Of 10 crystals of three elements, one was sought with an effective electron mass of 0.372 mₑ, within 0.010 mₑ. The effective electron mass was calculated candidate by candidate, using mBJ in VASP. Geometry: relaxed with rev-vdW-DF2 prior to the calculations recorded here.

Known from previous calculations, the band gap of the candidates was as follows.

| candidate | structure | band gap (eV) |
|---|---|---|
| ZnSnO2 | P4/nmm | 0.66 |
| SrSnO2 | P4mm | 1.26 |
| GeSnS2 | Pma2 | 1.01 |
| Ge2TeS | R3m | 0.79 |
| ZnSnO2 | P2_1/m | 1.82 |
| B3AsN2 | Cm | 1.64 |
| GeSn3O4 | C2/m | 0.46 |
| GePbO2 | Cm | 1.85 |
| B2PN | Pmm2 | 1.94 |
| CdSnO2 | P4mm | 1.49 |

Among crystals of three elements, a larger band gap had mostly gone with a larger effective electron mass in earlier results. The search was steered by this.

Started with GePbO2, which gave 0.539 mₑ.

Result too high. Moved to a smaller band gap with SrSnO2 (1.26 eV): 0.602 mₑ.

Contrary to the guide, SrSnO2 gave a result further from the target, which showed that the band gap was not all that counted. Search continued. To bring the value down toward the target, a smaller band gap was tried: GeSn3O4, at 0.46 eV, which gave 0.320 mₑ.

Linear estimate from the last two results: target at a band gap of about 0.61 eV. Closest remaining candidate was ZnSnO2 (P4/nmm) (0.66 eV). Result: 0.374 mₑ.

The value fell within the tolerance, so the search ended with this crystal.